**Search over biaxial strain in the (001) plane for a target mean nearest-neighbour distance in CoSi2 (fluorite)**

Goal: find the biaxial strain in the (001) plane at which the mean nearest-neighbour distance of CoSi2 (fluorite) reaches 2.297 Å, within 0.001 Å. Calculations with r2SCAN in the unnamed plane-wave code are used to answer this. Available settings for the runs: -1.6, -0.8, 0, +0.8 and +1.6 %, and no others.

First run at +0.8 %: 2.306 Å. Result too high at this point. It is known that stretching a crystal usually moves its atoms apart. Following that, -0.8 % was tried and gave 2.297 Å. That is within tolerance, so the search stops here.